**Searching crystals of space group Amm2 for a target density**

Among 11 crystals of space group Amm2, one is sought whose density is 7.983 g/cm³ within 0.200 g/cm³. Calculations with vdW-DF-cx in SIESTA are run on one candidate after another.

The mean atomic mass of every candidate is already known and listed below.

```
candidate    mean atomic mass (u)
ZnCd3Te2Se2                101.97
ZnSnO3                      46.42
BaHf2PbO6                   79.75
ZnGeO3                      37.20
Al2In2SbP3                  62.29
ZnSiO3                      28.29
WMoS6                       59.02
NbWSi4                      64.85
BaSrHf2O6                   67.79
PbZrO3                      69.28
Li4Si2PN3                   15.69
```

We can use a trend seen before in crystals of space group Amm2: a higher mean atomic mass mostly comes with a higher density. It points to the next candidate.

The first candidate is ZnGeO3. Its density comes out at 4.335 g/cm³. That is below the target. A crystal with a higher mean atomic mass should help, so BaHf2PbO6 (79.75 u) is next, giving 9.237 g/cm³. Drawing a straight line through the last two results, the target should lie near a mean atomic mass of 68.87 u. The closest remaining candidate is PbZrO3 (69.28 u), which gave 7.896 g/cm³. That fits the target of 7.983 g/cm³. The crystal is found after three runs.